The biaxial strain in the (010) plane at which NbW2Mo (Cmm2) attains a chosen Fermi velocity

For NbW2Mo (Cmm2), we searched for the biaxial strain in the (010) plane that brings the Fermi velocity to 7.697 ×10⁵ m/s, allowing a deviation of 0.020 ×10⁵ m/s, using MS2 as implemented in VASP. Before the calculations reported here, each structure was relaxed with PBEsol. Runs are available at -3, -2, -1 and 0 % and at no other settings.

The first run, at 0 %, gives 7.356 ×10⁵ m/s. Because the first run was already at a limit of the range and came out too low, the remaining choices all fall on one side. −2 % was next in line and produced 7.650 ×10⁵ m/s. Since the previous step had not gone far enough, we moved further in the same direction, to −3 %, which gives 7.697 ×10⁵ m/s. That result lies within the tolerance, and no further runs were needed. The search took three runs in total.